The volume per atom of CsF (rock salt) should come to 26.38 Å³, within 0.70 Å³. The share of F replaced by Cl that achieves this is sought with PBEsol in VASP 6.6.1. Runs are possible only at 0, 25, 50, 75 and 100 %.

Starting at 75 % yields 38.39 Å³. The value exceeds the target. To find the direction, a second run is made at 25 %. Result: 31.26 Å³. Going the same way, the search continues at 0 %. Result: 26.42 Å³. Close enough to 26.38 Å³. The search stops after three runs.